The target was a degree of spin polarisation near the Fermi level of 70.86 %, within 2.00 %. The candidates were 12 crystals of space group P-4m2. I calculated one at a time, with r2SCAN in VASP 6.6.1. I didn't relax the structures with the method used here. They had been relaxed with PBEsol beforehand. For guidance I used the mean atomic mass, which is known for all of them:

```
candidate,mean atomic mass (u)
NbVO4,34.6
RbCrCuN2,45.8
CoNi3PdPt3,115.8
CsVCuN2,55.1
Li2VSe2,44.6
MnCoCu3Pd3,78.0
VAlN2,26.5
NaVCuN2,33.1
KVCuN2,36.3
RbVCuN2,45.6
Co3Ni3PtW,91.5
Ca2ScMnBi4,127.0
```

Earlier results for crystals of space group P-4m2 show that those with a higher mean atomic mass mostly have a lower degree of spin polarisation near the Fermi level. I used that to pick the next candidate. First up was Ca2ScMnBi4. The result was 60.04 %. That is too low, so I picked a crystal with a lower mean atomic mass: CoNi3PdPt3, at 115.8 u. It gave 64.86 %. A straight line through the two latest results hits the target at a mean atomic mass of about 101.9 u. The best match left is Co3Ni3PtW, at 91.5 u, and it gave 46.23 %. The rule of thumb failed for Co3Ni3PtW. Its result moved away from the target, so mean atomic mass doesn't decide everything. The search went on. RbCrCuN2 follows, chosen for its lower mean atomic mass of 45.8 u. Result: 100.00 %. Drawing a straight line through the last two points gives a mean atomic mass of roughly 70.6 u. MnCoCu3Pd3, at 78.0 u, is the nearest one left. It gave 71.46 %. This one fits, so I stopped here.